Searching over share of O replaced by P for a target lattice parameter a in TaInO4 (P2/c)

For TaInO4 (P2/c), we look for the share of O replaced by P that gives a lattice parameter a of 4.9803 Å (within 0.0200 Å). Calculations with CHGNet 0.3.0 in the chgnet package will tell us. Our choice is limited to 0, 3.12, 6.25 and 12.5 %. Any other setting is outside what we can compute.

We begin with a run at 3.12 %. It returns 4.9387 Å.
We are too low, and one point says nothing about the slope. Next we run at 0 %, and get 4.8920 Å.
Fit a straight line to the last two points. The target falls at roughly 5.9 %. So we run at 6.25 %, the nearest setting. We get 4.9838 Å.
This is close enough to the target of 4.9803 Å. We stop here.